**Biaxial strain in the (110) plane needed to reach a target volume per atom for Au (fcc)**

At which biaxial strain in the (110) plane does the volume per atom of Au (fcc) reach 18.553 Å³, within 0.030 Å³? Calculations with MACE-MPA-0 in MACE answer this. Sampling is restricted to -1.5, 0, +1.5 and +3 %, with nothing in between.

The search begins at 0 %, with a result of 18.083 Å³. The value so far is too low. Since stretching a crystal usually gives it more volume, the next run moves to +3 %, which gives 18.541 Å³. This falls within the tolerance, so the search for 18.553 Å³ ends with two runs.